Selecting among crystals of 5 elements by volume per atom

Among 16 crystals of 5 elements, the one with a volume per atom of 16.403 Å³, within 0.900 Å³, was sought by calculating one candidate after another with PET-OMat-S in UPET 0.3.1.

Each candidate's mean atomic mass, available before the search, appears in the table below.

\begin{tabular}{lrr}
\hline
candidate & structure & mean atomic mass (u) \\
\hline
Ni2PdPtSi2Ge2 & Pm & 77.5 \\
Al8CoCuPtRh & Cmmm & 53.0 \\
CeYZn2Cu2P4 & Pm & 61.1 \\
Al4GaInB2P8 & Pm & 35.1 \\
ZrHf3Nb2C3N3 & Pm & 74.2 \\
Sc2Al2GaInN6 & P1 & 34.4 \\
AlGa2InSb3As & Cm & 90.2 \\
Al2Ga6In4Sb9As3 & Cm & 93.8 \\
Cd2Ge2Te2SeS & Pmm2 & 92.0 \\
CsRbSn4Br5Cl5 & P1 & 79.4 \\
AlIn4AuAs5P & Cm & 90.7 \\
Sr4Sn2BiSbP4 & I4mm & 86.9 \\
ZnCu2SnSe3S & Cm & 72.5 \\
ZnCdHg3Te4Se & Cm & 136.9 \\
ZrHf2TiC2N2 & P3m1 & 68.5 \\
Hf2Sn2TeSe4S3 & P1 & 94.5 \\
\hline
\end{tabular}

For crystals of 5 elements, previous results indicate that the volume per atom is mostly larger when the mean atomic mass is higher, and the search made use of this.

1. The first candidate is Cd2Ge2Te2SeS, whose volume per atom comes out as 27.180 Å³.
2. To bring the value down, the search moves to a lower mean atomic mass and takes CeYZn2Cu2P4 (61.1 u), which gives 18.221 Å³.
3. A straight line through the last two results puts the target at a mean atomic mass of about 54.8 u. Of the candidates left, Al8CoCuPtRh comes nearest, at 53.0 u, and it gives 16.552 Å³.

That matches 16.403 Å³ within the tolerance, so this crystal is the one being looked for.